Calculations with PET-OMat-S in UPET 0.3.1 are carried out at several values of the biaxial strain in the (0001) plane until the in-plane stress of TiO (P-62m) lies within 0.70 GPa of 6.08 GPa. Only the settings -1.5, -0.75, +0.75 and +1.5 % may be used for the runs.

The first calculation, at +0.75 %, yields 3.33 GPa.

The last value was too low, and more stretching needs more tensile stress. Accordingly, +1.5 % is tried next and yields 6.32 GPa.

This falls within the tolerance of the target, so the search ends.